## Adjustment of the pressure to reach a chosen volume per atom for AuBi3 (P4/mmm)

At what pressure does the volume per atom of AuBi3 (P4/mmm) reach 30.1 Å³, to within 0.1 Å³? This is answered with a series of WC calculations in SIESTA. Calculations can be carried out only at 0, 1, 2, 3 and 4 GPa, so any answer is restricted to these settings.

A first calculation at 0 GPa returns 30.6 Å³. At this point the result is too high. It is known that pressure lowers the volume per atom, so the search moves to 2 GPa, obtaining 29.6 Å³. A straight line through the last two runs reaches the target at about 1.0 GPa. The nearest available setting is 1 GPa, which gives 30.1 Å³. This meets the target of 30.1 Å³ within the tolerance, which concludes the search.